Matching a desired band gap across crystals that contain sodium

Among 13 crystals that contain sodium, we searched for one with a band gap of 2.3 eV, within 0.1 eV, calculating one candidate at a time with FLEUR at the WC level. The crystal structures used in these calculations had previously been relaxed at the r2SCAN level. For every candidate, the mean atomic mass was available beforehand and is given below.

```
candidate           mean atomic mass (u)
Na2Cu2TeSe (P4mm)                     63
NaAuAs (P6_3/mmc)                     98
NaLaSn2O6 (P4/mmm)                    50
Na2MoO4 (spinel)                      29
NaCuO2 (Cmcm)                         30
NaBiTe2 (I4_1/amd)                   122
NaTaN2 (R-3m)                         58
Na3TeF (Pm-3m)                        43
NaPt3B (P6/mmm)                      124
NaHg (CsCl type)                     112
NaSn2BiO6 (P4/mmm)                    57
Na2Zn2O3 (P2_1/c)                     32
NaAlPt3 (P6/mmm)                     127
```

Earlier results for crystals that contain sodium show that those with a higher mean atomic mass mostly have a smaller band gap. This guides the choice among the candidates.

1. A first calculation for NaBiTe2 gives 0.4 eV.
2. With the result below the target, we turned to NaTaN2, whose mean atomic mass of 58 u is lower, and found 1.3 eV.
3. Since the result falls short of the target, we moved to a lower mean atomic mass and calculated Na2MoO4 (29 u), obtaining 4.5 eV.
4. On a linear estimate from the two most recent results, the target corresponds to a mean atomic mass near 49 u. The closest remaining candidate is NaLaSn2O6, at 50 u. Its result is 1.6 eV.
5. On a linear estimate, the target should be met at a mean atomic mass near 45 u. Na3TeF, with a mean atomic mass of 43 u, is the nearest of the remaining crystals and gives 2.2 eV.

This matches the target of 2.3 eV within the tolerance, so this crystal is the one in question.